A target transverse speed of sound among crystals of space group P3m1 that contain sulfur

We ask which of 11 crystals of space group P3m1 that contain sulfur has a transverse speed of sound of 2.090 km/s, within 0.030 km/s. We compute the transverse speed of sound for one candidate at a time with PET-MAD-S 1.6 in UPET.

Known values of the mean nearest-neighbour distance, from earlier calculations, are listed for each candidate in the table.

```
candidate	mean nearest-neighbour distance (Å)
Zn3Cd3Se2S4	2.429
Mg5HgTe3S3	2.583
Zn5CdTe5S	2.589
Cd2HgTe2S	2.700
Mg2Cu4Se3S3	2.331
Hg4Se3S	2.641
MgZn2Cd3S6	2.422
Hg6Se5S	2.656
Zn2HgTe2S	2.576
Cd6TeSeS4	2.573
CdCuS2	2.353
```

Among crystals of space group P3m1 that contain sulfur, those with a larger mean nearest-neighbour distance mostly have a lower transverse speed of sound, according to earlier results. The search uses this trend. We start with Zn2HgTe2S, which gives 1.818 km/s. This falls short of the target. The next candidate has a smaller mean nearest-neighbour distance. We choose Zn3Cd3Se2S4, with 2.429 Å, which yields 2.100 km/s. The target, 2.090 km/s, is thus met by this crystal. In total the search took two runs.